To find the share of Si replaced by Ge at which Li2Si2O5 (Ccc2) has a formation energy of -2.14 eV/atom (within 0.04 eV/atom), I ran LDA calculations in VASP. Only 0, 25, 50, 75 and 100 % are available as settings for the runs.

I started at 25 %, which gives -2.76 eV/atom. This falls short of the target. A second run at 0 % is needed to see which way to move, and it gives -2.96 eV/atom.

This step took the value away from the target, so the next setting is 75 %, in the other direction. It gives -2.36 eV/atom. The change was in the right direction but fell short, so I continued to 100 %, which gives -2.16 eV/atom. This is close enough to -2.14 eV/atom, and the search ends after four runs.